## Searching films that contain arsenic for a target band gap

Which of 9 films that contain arsenic has a band gap of 0.8 eV, within 0.1 eV? To find out, we calculate the band gap with AM05 in SIESTA 5.4.2 for one candidate after another.

Earlier calculations give the mean nearest-neighbour distance for every candidate, as shown in the following table.

```
candidate          crystal structure                     film  mean nearest-neighbour distance (Å)
Zn3AsP5(001)                       –  14 Å, As at the surface                                 2.25
AgAsO2(001)                       C2                   18.9 Å                                 1.92
SrCo2As2(101)                 I4/mmm                    7.5 Å                                 2.43
CrPdSbAs(10-10)                    –   7 Å, As at the surface                                 2.57
GaIn4As4P(100)                 I-4m2                    6.3 Å                                 2.58
SbAs(11-20)                      R3m                    4.0 Å                                 2.73
Cd2Si2AsP3(11-20)                  –   8 Å, As at the surface                                 2.31
GaAs(110)                zinc blende                    4.0 Å                                 2.42
WMoSi2As2(100)                     –   8 Å, As at the surface                                 2.61
```

The choice is guided by what earlier results show for films that contain arsenic: where the mean nearest-neighbour distance is larger, the band gap is mostly smaller.

First we calculate CrPdSbAs(10-10), which gives 0.0 eV.

Since the value falls short of the target, Cd2Si2AsP3(11-20) was taken next because of its smaller mean nearest-neighbour distance of 2.31 Å. The result is 0.5 eV.

Too low. Moving to a smaller mean nearest-neighbour distance, the search takes Zn3AsP5(001), at 2.25 Å, which returns 1.5 eV.

No candidate was found. Going by the results collected and the rule used to choose candidates, a crystal that meets the target would have a mean nearest-neighbour distance between 2.25 Å and 2.31 Å. None of the candidates still untried falls there. The best result, 0.5 eV, belongs to Cd2Si2AsP3(11-20).